The task is to find a maximum atomic spin moment of 0.982 μB, within 0.060 μB, among 12 crystals that contain rhenium. Candidates are calculated one at a time using PBEsol in Quantum ESPRESSO 7.5.

Earlier calculations already provide the mean nearest-neighbour distance for every candidate, listed here.

| candidate | structure | mean nearest-neighbour distance (Å) |
|---|---|---|
| Sr2TiReO6 | Fm-3m | 2.1146 |
| RuRe | CsCl type | 2.6437 |
| Li4ReO4 | I4/m | 1.8917 |
| Ba2ZnReO6 | Fm-3m | 2.1294 |
| Sr2MgReO6 | I4/m | 2.0631 |
| Co3Pt2Re3 | P-6m2 | 2.5794 |
| Ba2MgReO6 | Fm-3m | 2.1231 |
| SrCaScReO6 | F-43m | 2.1144 |
| GaCoRe2 | Heusler | 2.5739 |
| MnAl2ReSn2 | P-4m2 | 2.6422 |
| InAgPdRe | F-43m | 2.7791 |
| Ba2TiReO6 | Fm-3m | 2.1500 |

The choice is guided by earlier results for crystals that contain rhenium: where the mean nearest-neighbour distance is larger, the maximum atomic spin moment is mostly larger as well. Starting with SrCaScReO6, we obtain 0.275 μB. Too low. The next choice is GaCoRe2, whose mean nearest-neighbour distance of 2.5739 Å is larger, and its result is 0.987 μB. With this, the crystal that was looked for is found.